Density of MgZnCdO3 (Cm) versus pressure: search for a target value

We search for the pressure that brings the density of MgZnCdO3 (Cm) to 5.41 g/cm³, within 0.02 g/cm³, using MACE-MPA-0 calculations in MACE 0.3.16. Results can be obtained for 0, 4, 8 and 12 GPa, but not for intermediate or other settings.

A first run at 12 GPa gives 5.55 g/cm³.
The result so far is too high. The search continues on the side indicated by the fact that pressure raises the density, with 4 GPa giving 5.24 g/cm³.
The last two runs, joined by a straight line, point to about 8.4 GPa. The nearest setting, 8 GPa, gives 5.40 g/cm³.
This is within tolerance of the target, 5.41 g/cm³, and the search ends after three runs.